## MgCu2F12 (P-4m2): setting volume per atom by pressure

MgCu2F12 (P-4m2): the pressure that gives a volume per atom of 12.36 Å³ within 0.04 Å³ is sought. Each run uses r2SCAN+D3(BJ) in VASP. Only 0, 0.5, 1 and 2 GPa are open for calculation.

The first calculation, at 1 GPa, returns 12.29 Å³.

As pressure lowers the volume per atom, a value that is too low calls for a step toward 0.5 GPa. That run gives 12.47 Å³.

The search ends without a match. The target of 12.36 Å³ falls between the results for 0.5 GPa and 1 GPa, two neighbouring settings, and both miss the tolerance. 1 GPa comes closest, with 12.29 Å³. Linear interpolation puts the target near 0.81 GPa.